This section searches 10 crystals that contain sulfur for a crystal with a mean nearest-neighbour distance of 2.31 Å, to within 0.02 Å. Each candidate in turn is calculated in VASP with SG4.

For every candidate the mean atomic mass is known in advance. The values are given below.

| candidate | structure | mean atomic mass (u) |
|---|---|---|
| InS | rock salt | 73.44 |
| Hg2SeS | P-4m2 | 128.05 |
| ZnS | wurtzite | 48.72 |
| In2SeS | P4/mmm | 85.17 |
| Ga3CuP2S2 | P-4m2 | 49.85 |
| AlAgSeS | I2_12_12_1 | 61.47 |
| In3CuSb2S2 | P-4m2 | 89.46 |
| Cu2SiS3 | Cmc2_1 | 41.89 |
| AlAuSeS | I2_12_12_1 | 83.75 |
| In2SeS | P4/nmm | 85.17 |

Earlier results for crystals that contain sulfur show that those with a higher mean atomic mass mostly have a larger mean nearest-neighbour distance. This trend guides the choice of candidates.

The search starts with AlAuSeS. Its mean nearest-neighbour distance is 2.34 Å. Since the value exceeds the target, the search moves to AlAgSeS, whose mean atomic mass of 61.47 u is lower. Its result is 2.36 Å. Contrary to the rule of thumb, AlAgSeS lies further from the target than the previous candidate. The mean atomic mass alone does not decide the outcome, and the search goes on. Being too high, the value points to a lower mean atomic mass. Accordingly, Ga3CuP2S2 (49.85 u) is calculated next, giving 2.31 Å. This crystal is the one sought, and the search ends after three runs.